At which shear strain between [0001] and [1-100] does the mean nearest-neighbour distance of NbCoSi (P-62m) reach 2.4236 Å, within 0.0006 Å? We answer this with r2SCAN calculations in GPAW. The search is limited to the settings 0, +1.12, +2.25 and +3.38 %.

The first run, at 0 %, gives 2.4369 Å. An extreme setting gives the first value, and that value is too high. The search therefore continues on the one remaining side with +2.25 %, which returns 2.4297 Å. The last two runs, joined by a straight line, point to roughly +4.2 %. At +3.38 %, the nearest available setting, the result is 2.4240 Å. The run at +3.38 % gives 2.4240 Å, which meets the target of 2.4236 Å. The search takes three runs.